### A target longitudinal speed of sound and where to find it among crystals of four elements

We want a crystal with a longitudinal speed of sound of 3.3 km/s, give or take 0.1 km/s, from a set of 9 crystals of four elements. Each candidate gets its own PBE+D3(BJ) calculation in CP2K 2026.2.

Here is the mean nearest-neighbour distance of each candidate, from earlier calculations.

```json
[
  {"candidate": "Al2GaInO6", "structure": "R3", "mean nearest-neighbour distance (Å)": 1.92},
  {"candidate": "InBSbN", "structure": "P3m1", "mean nearest-neighbour distance (Å)": 1.90},
  {"candidate": "Cs5KTe2H2", "structure": "I4/mmm", "mean nearest-neighbour distance (Å)": 3.09},
  {"candidate": "GaInSbAs", "structure": "R3m", "mean nearest-neighbour distance (Å)": 2.62},
  {"candidate": "Al2GaSb2As", "structure": "P3m1", "mean nearest-neighbour distance (Å)": 2.56},
  {"candidate": "GaBSbAs", "structure": "R3m", "mean nearest-neighbour distance (Å)": 2.23},
  {"candidate": "InBSbAs", "structure": "R3m", "mean nearest-neighbour distance (Å)": 2.28},
  {"candidate": "AlInSbAs", "structure": "Pmm2", "mean nearest-neighbour distance (Å)": 2.59},
  {"candidate": "AlInSbP", "structure": "P3m1", "mean nearest-neighbour distance (Å)": 2.49}
]
```

Among crystals of four elements, a larger mean nearest-neighbour distance has mostly gone with a lower longitudinal speed of sound in earlier results. That guides the choice here.

The search opens with GaBSbAs, whose longitudinal speed of sound is 5.2 km/s. That is above the target. A crystal with a larger mean nearest-neighbour distance should help, so GaInSbAs (2.62 Å) is next, giving 3.8 km/s. That is too high, so next is a crystal with a larger mean nearest-neighbour distance. This is Cs5KTe2H2, at 3.09 Å, and it gives 2.6 km/s. The window for the mean nearest-neighbour distance is 2.62 Å to 3.09 Å, based on the results so far and the rule guiding the search. Checked against the untried candidates, it comes up empty. The nearest value we found was 3.8 km/s, for GaInSbAs. The search ends without a match.